Looking through crystals that contain tin for the right minimum direct gap

Using GPAW with PBEsol, I went through 8 crystals that contain tin one at a time to find one with a minimum direct gap of 1.965 eV, within 0.080 eV. These runs start from structures that PBE had already relaxed.

For reference, the mean atomic mass of each candidate, known beforehand:

<table>
<tr><th>candidate</th><th>structure</th><th>mean atomic mass (u)</th></tr>
<tr><td>Si2SnO6</td><td>C222</td><td>30</td></tr>
<tr><td>SnO2</td><td>P6_322</td><td>50</td></tr>
<tr><td>SnF2</td><td>P4_12_12</td><td>52</td></tr>
<tr><td>SnO2</td><td>I4_1/amd</td><td>50</td></tr>
<tr><td>Cd2SnO4</td><td>Pbam</td><td>58</td></tr>
<tr><td>SiSn2CO8</td><td>C2</td><td>34</td></tr>
<tr><td>SiSnCO6</td><td>P2</td><td>28</td></tr>
<tr><td>Zr3Sn3N8</td><td>R3</td><td>53</td></tr>
</table>

Earlier results for crystals that contain tin show that those with a higher mean atomic mass mostly have a smaller minimum direct gap. That guides which candidate to try.

Candidate 1 is Si2SnO6, with a minimum direct gap of 3.147 eV. Too high. Going to a higher mean atomic mass, I picked SnO2 (P6_322) (50 u), which gives 1.963 eV. This result fits, so this crystal is the answer and the search ends.